# Adjusting the biaxial strain in the (001) plane to obtain a target minimum direct gap for K2SnBr6 (P4/mnc)

We searched for the biaxial strain in the (001) plane that brought the minimum direct gap of K2SnBr6 (P4/mnc) to 1.598 eV, within 0.005 eV, using PBE calculations performed with VASP 6.6.1. The grid of settings comprised -2.4, -1.2, 0, +1.2 and +2.4 % only.

At +2.4 %, the initial calculation yielded 1.525 eV. Since the result from the extreme setting used first was too low, all remaining candidates lay on one side of it. The run with +1.2 % followed and yielded 1.543 eV. According to a linear estimate based on the last two runs, the target lay at about -2.5 %. The next run was therefore made at -2.4 %, giving 1.634 eV. A linear estimate from the last two runs placed the target near -1.0 %, so the next run was made at -1.2 %, the closest available setting. It gave 1.598 eV. This lay close enough to the target of 1.598 eV, and the search stopped after four runs.